At what biaxial strain in the (11-20) plane is the volume per atom of InAg2Au (P3m1) equal to 19.840 Å³, within 0.020 Å³? PBE calculations in SIESTA 5.4.2 give the answer. Calculations can be done at -2.4, -1.2, 0, +1.2 and +2.4 % and at no other setting.

The search starts at 0 %, with a result of 19.526 Å³. So far the result is too low. Because stretching a crystal usually gives it more volume, the search moves to +1.2 %, which gives 19.614 Å³. The direction holds, so the next run continues to +2.4 %. It gives 19.845 Å³. The result lies within the tolerance, so no further run is needed. By interpolation, 19.840 Å³ itself corresponds to about +2.37 %.